# Finding the biaxial strain in the (001) plane that gives Cs2SnCl6 (Fm-3m) the wanted mean nearest-neighbour distance

Using r2SCAN in VASP 6.6.1, we look for the biaxial strain in the (001) plane at which the mean nearest-neighbour distance of Cs2SnCl6 (Fm-3m) equals 2.7317 Å to within 0.0001 Å. Keep in mind that calculations are available only at -1, -0.5, 0, +0.5 and +1 %, so the answer has to be one of these settings.

Starting at 0 %, we find 2.7310 Å.
So far the result is too low. Recall that stretching a crystal usually moves its atoms apart. Following that, we try +0.5 % next and obtain 2.7314 Å.
Drawing a straight line through the last two results, we expect the target at about +0.88 %. The nearest setting we can use is +1 %, and it gives 2.7317 Å.
The target is met within the tolerance, and the search is complete.